In this exercise, we search 10 crystals of space group R-3c for one with a density of states near the Fermi level of 0.399 states/eV per atom, to within 0.030 states/eV per atom. Each candidate is calculated separately with PBE in GPAW. The crystal structures had been relaxed with PBEsol before these calculations.

Each candidate comes with a known mean atomic mass, shown in this table.

| candidate | mean atomic mass (u) |
|---|---|
| WF3 | 60 |
| Zr3N2 | 60 |
| Li2I3 | 79 |
| Au2I3 | 155 |
| YNiO3 | 39 |
| NiAsO3 | 36 |
| K2Br3 | 64 |
| NaMoO3 | 33 |
| Ag2I3 | 119 |
| NiSbO3 | 46 |

Among crystals of space group R-3c, earlier results show the density of states near the Fermi level mostly rising with the mean atomic mass: a higher mean atomic mass usually means a higher density of states near the Fermi level. This guides the search. First we calculate Au2I3 and obtain 0.826 states/eV per atom. Too high. Next is Li2I3, whose mean atomic mass is lower, at 79 u. Its result is 0.962 states/eV per atom. Li2I3 does not follow the rule of thumb and moves us away from the target. The mean atomic mass is only a rough guide, so we carry on. Since we are above the target, we move to a lower mean atomic mass and try NaMoO3, with a mean atomic mass of 33 u. This gives 0.220 states/eV per atom. The last two results, joined by a straight line, point to a mean atomic mass of about 44 u. Among those left, NiSbO3 is closest at 46 u. It gives 0.447 states/eV per atom. A straight line through the last two results puts the target at a mean atomic mass of about 43 u. Of the remaining candidates, YNiO3 (39 u) comes nearest, and it gives 0.388 states/eV per atom. That is close enough to the target of 0.399 states/eV per atom, so the search ends with this crystal after five runs.